### Finding the strain along [010] under uniaxial stress that gives Zr3Hf2VN6 (C2) a chosen uniaxial stress

Our task concerns Zr3Hf2VN6 (C2). We look for the strain along [010] under uniaxial stress at which its uniaxial stress is -9.75 GPa, within 0.90 GPa. The calculations use MACE-MPA-0 and run in MACE. Keep in mind that only a few settings are available. They are -3, -1.5, +1.5 and +3 %.

Let us start with -1.5 %. The result is -4.62 GPa.

The current value is too high. Here the physics helps, since more stretching needs more tensile stress. The next setting is therefore -3 %. It gives -9.48 GPa.

The result is close enough to the target of -9.75 GPa. We can stop the search now.